Here we search among 13 crystals that contain niobium for a crystal with a c-axis thermal expansion coefficient at 300 K of 19 ×10⁻⁶/K, give or take 1 ×10⁻⁶/K. Each candidate is calculated separately with PBEsol in Quantum ESPRESSO 7.5.

The bulk modulus of each candidate is already known from earlier calculations, and the table below lists it.

| candidate | structure | bulk modulus (GPa) |
|---|---|---|
| KNbO2 | P6_3/mmc | 153.4 |
| NbC | WC type | 287.3 |
| NbN | WC type | 338.4 |
| TaNbMo2 | P4/mmm | 242.6 |
| NbAlRu2 | P4/mmm | 240.1 |
| TiNbC2 | P-6m2 | 231.6 |
| LiNbS2 | P6_3/mmc | 88.0 |
| LiNbO3 | P6_3 | 141.7 |
| LiNbO3 | R-3 | 88.1 |
| NbAl3 | I4/mmm | 133.9 |
| KNbO3 | R3m | 134.8 |
| NaNbO2 | P6_3/mmc | 153.7 |
| NbW2 | I4/mmm | 275.9 |

For crystals that contain niobium, earlier results suggest that a higher bulk modulus usually goes together with a smaller c-axis thermal expansion coefficient at 300 K. This gives us a useful hint about which candidate to try next.

We begin with KNbO3, whose c-axis thermal expansion coefficient at 300 K comes out as 2 ×10⁻⁶/K. To bring the value up toward the target, we pick a crystal with a lower bulk modulus, namely LiNbO3 (R-3) with 88.1 GPa. It yields 32 ×10⁻⁶/K. This is too high, so we next try a crystal with a higher bulk modulus: NbAl3, whose bulk modulus is 133.9 GPa. It gives 10 ×10⁻⁶/K. This is where the search finishes, and it finishes without finding the crystal we wanted. From what we have learned so far, and following the rule behind the search, its bulk modulus ought to fall between 88.1 GPa and 133.9 GPa. None of the remaining candidates has a bulk modulus in that interval, so no further runs are needed. For reference, the best result came from NbAl3, at 10 ×10⁻⁶/K.